### Finding the right pressure for a chosen mean nearest-neighbour distance in TiAl (P4/mmm)

We look for the pressure that gives TiAl (P4/mmm) a mean nearest-neighbour distance of 2.8177 Å, within 0.0030 Å. Each run is an MEAM calculation in LAMMPS 22 Jul 2025. Runs were possible at a fixed set of settings only. These were 0, 1.5, 3 and 6 GPa.

The first run is at 0 GPa. It gives 2.8413 Å. The search tries 3 GPa next and gets 2.8093 Å. The reason for this choice is simple. The value was too high, and pressure usually brings the atoms closer together.

One result is above the target and the other below, at 0 GPa and 3 GPa. A run at 1.5 GPa, in between, gives 2.8245 Å. The search ends without a match. The target of 2.8177 Å lies between the results for 1.5 GPa and 3 GPa, two neighbouring settings. Neither result is within the tolerance. The closest is 1.5 GPa, with 2.8245 Å. A straight line between the two results reaches the target at about 2.2 GPa.

Here are all the runs from this search, in the order they were carried out.

```
pressure (GPa)  mean nearest-neighbour distance (Å)
0                                            2.8413
3                                            2.8093
1.5                                          2.8245
```